This section finds the biaxial strain in the (0001) plane at which CoPd (R-3m) has a volume per atom of 12.481 Å³, within 0.020 Å³. The runs use PBEsol in Quantum ESPRESSO. Values can be obtained at -2.25, -1.5, -0.75 and 0 %, but not in between.

The first setting is 0 %. It gives 12.837 Å³. The next run uses -1.5 % and gives 12.588 Å³. This choice follows from the last result, which was too high, and from the fact that stretching a crystal usually gives it more volume. By a linear estimate from the last two runs, the target lies at about -2.14 %. The next run is at -2.25 %, the closest setting. It gives 12.470 Å³. This meets the target of 12.481 Å³ within the tolerance. The search is complete.